The aim is a volume per atom of 13.89 Å³ for RhIr (Pmmm), within 0.01 Å³, by changing the strain along [001] under uniaxial stress. Each setting was calculated with PET-MAD-S 1.6, using UPET 0.3.1. One thing to be aware of is that the setting cannot be varied freely. Runs are possible at -1.5, -1, -0.5 and 0 % and at no other values.

At 0 %, the starting point, the result is 14.01 Å³. The current result is too high, and stretching a crystal usually gives it more volume. Putting those two together, the next setting to try was -0.5 %. It gave 13.97 Å³. A straight line through the last two runs reaches the target at about -1.50 %. The nearest setting available is -1.5 %, which gives 13.89 Å³. Since this is within the tolerance, the search is finished, with three runs in total.